GaMo4Se8 (F-43m): mean nearest-neighbour distance as a function of biaxial strain in the (001) plane

The aim was to find the biaxial strain in the (001) plane at which the mean nearest-neighbour distance of GaMo4Se8 (F-43m) reached 2.453 Å, within 0.001 Å. This was determined by calculations with PET-OMat-S in UPET. The calculations were restricted to -1.6, -0.8, 0, +0.8 and +1.6 %, and no other settings were available.

The first run, at 0 %, gave 2.463 Å.

The current value was too high, and because stretching a crystal usually moves its atoms apart, the search turned to the side this implied. At −1.6 % the result was 2.453 Å.

The value was within the tolerance, so the search concluded after two runs.